The mean nearest-neighbour distance of Ca3Se2S (P-6m2) depends on the thickness of a film with (11-20) faces. Target: 2.77 Å, tolerance 0.01 Å. Each run is a PBE calculation in VASP. We can run at 4.1, 6.1, 8.2 and 10.2 Å and at no other setting.

Start at 4.1 Å. Result: 2.75 Å. Run one was made at an extreme setting and came out too low. That leaves settings on one side only. 8.2 Å is next, with a result of 2.79 Å. Bracket: 4.1 Å to 8.2 Å. Next setting inside the bracket: 6.1 Å. Result: 2.77 Å. This is within the tolerance. The search ends after three runs.